This search looks for the pressure at which KCl (rock salt) has a density of 2.07 g/cm³, within 0.02 g/cm³. Each run uses PBE in Quantum ESPRESSO. Runs are available only at 0, 1, 2, 3 and 4 GPa.

The search starts at 0 GPa. The result is 1.91 g/cm³.
So far the result is too low. Because pressure raises the density, the search moved to 1 GPa. That run gave 2.02 g/cm³.
The last change helped, but not enough. The next setting is 2 GPa. There the value is 2.10 g/cm³.
No setting meets the target of 2.07 g/cm³. The two neighbouring settings 1 GPa and 2 GPa give results on either side of it. Both miss the tolerance. The best available setting is 2 GPa, which gives 2.10 g/cm³. Linear interpolation puts the target near 1.6 GPa.